Matching a prescribed mean nearest-neighbour distance within a set of crystals of two elements

The aim is a mean nearest-neighbour distance of 3.097 Å (within 0.030 Å) among 13 crystals of two elements. WC calculations in SIESTA treat one candidate at a time. The mean atomic mass of each candidate is already known and listed below.

```
candidate   structure  mean atomic mass (u)
Ni3Ge      Cu3Au type                  62.2
Li13Sn5         P-3m1                  38.0
Al3Pd2          P-3m1                  58.8
AlAg           P4/mmm                  67.4
SnO2         P4_2/mnm                  50.2
LuF3            P-3m1                  58.0
Cd2Pd          I4/mcm                 110.4
AlAs         wurtzite                  51.0
WSi2           I4/mmm                  80.0
NiSi2        fluorite                  38.3
PbS         rock salt                 119.6
BiSb6            C2/m                 134.2
Ga3Ni5           Cmmm                  62.8
```

For crystals of two elements, earlier results show that a higher mean atomic mass mostly goes with a larger mean nearest-neighbour distance. This trend guides the choice of the next candidate.

The first candidate, AlAs, gives a mean nearest-neighbour distance of 2.471 Å.

A higher mean atomic mass is needed, and PbS (119.6 u) is calculated next, returning 2.968 Å.

Since the value is too low, BiSb6 is tried next, having a higher mean atomic mass of 134.2 u. It yields 3.091 Å.

With this, the crystal sought is found after three runs.